Using PBE0 in VASP 6.6.1, I search for the biaxial strain in the (100) plane that gives Cd3HgSe4 (Pm) a band gap of 1.72 eV, with a tolerance of 0.01 eV. The crystal structures used here had been relaxed beforehand with r2SCAN. Calculations can be run at -3.6, -2.4, -1.2 and 0 %, but not at values in between or beyond these.

Starting at 0 %, I get 1.76 eV.

Because the first run, at the end of the range, gave a value that was too high, I could only move in one direction. I chose −1.2 % and obtained 1.75 eV.

Still short of the target, I go further in the same direction, to −2.4 %, which gives 1.72 eV.

That is within the tolerance, so the search stops here.